I search for the biaxial strain in the (010) plane that gives V2ZnO6 (C2/m) a minimum direct gap of 2.241 eV (tolerance 0.010 eV), calculating with vdW-DF-C09 in SIESTA. Structure relaxation was done earlier, with r2SCAN. I can only run the calculations at -3, -1.5, 0, +1.5 and +3 %.

At −3 % the first run gives 2.199 eV. With the first run at an end of the range and its value too low, only settings on one side remain. I tried 0 % and got 2.297 eV.

From a straight line through the last two runs the target should lie at about −1.7 %. At −1.5 %, the closest I can use, I get 2.242 eV. This is close enough to 2.241 eV, and the search ends.